The question was at which strain along [100] under uniaxial stress the density of TaW (Amm2) reaches 17.65 g/cm³, within 0.01 g/cm³. We answered it with PET-OMat-S calculations in UPET. Runs were only possible at -2.4, -1.2, 0, +1.2 and +2.4 %.

The first run, at 0 %, gave 17.71 g/cm³.

Because stretching a crystal usually lowers its density and the last result was too high, the next setting followed directly: +1.2 %. Its run gave 17.65 g/cm³. The run at +1.2 % gave 17.65 g/cm³, which met the target of 17.65 g/cm³. The search took two runs.